# A target minimum direct gap for HfSiC2 (P3m1): search over the strain along [1-100] under uniaxial stress

The strain along [1-100] under uniaxial stress is sought at which the minimum direct gap of HfSiC2 (P3m1) reaches 1.27 eV, within 0.01 eV. This is answered by calculations with LDA (VWN) in FLEUR MaX-R8.1. Before these calculations, the structures had been relaxed with PBEsol. Calculations can be carried out at -2.4, -1.6, -0.8 and 0 %, and at no other settings.

At -0.8 %, a first value of 1.20 eV is obtained.

This result is too low. To find the direction, a second run is needed. At -2.4 %, it gives 1.07 eV.

A straight line through the last two results points to about +0.06 %. The closest available setting, 0 %, gives 1.27 eV.

This is within the tolerance, and the search ends.